The task is to find the strain along [001] under uniaxial stress that brings the minimum direct gap of Sb2Se3 (Pnma) to 0.749 eV, within 0.009 eV, using PBE+D3(BJ) in GPAW 26.7.0. The runs available to us cover -4.5, -3, -1.5 and 0 %, and nothing in between.

Our first run is at −1.5 %, and it returns 0.788 eV. Since the value is above the target and one run doesn't show the direction, we add a second run at 0 %, which gives 0.818 eV. A linear estimate from the last two runs points to about −3.5 %. Taking the nearest available setting, −3 %, we get 0.753 eV. Close enough to 0.749 eV, and the search ends after three runs.